The aim is to find the biaxial strain in the (001) plane at which Sn4Se3S5 (Cm) has a mean nearest-neighbour distance of 2.6164 Å to within 0.0010 Å. Each run is a PET-MAD-S 1.6+D3(BJ) calculation in UPET. No settings other than 0, +0.75, +1.5 and +2.25 % can be run.

At +2.25 %, the first calculation yields 2.6305 Å.

Because stretching a crystal usually moves its atoms apart, a value that is too high points to +1.5 % as the next setting. That run gives 2.6232 Å.

The last two runs, joined by a straight line, point to about +0.80 %. At +0.75 %, the nearest setting available, the result is 2.6158 Å.

The tolerance is met, and the search concludes.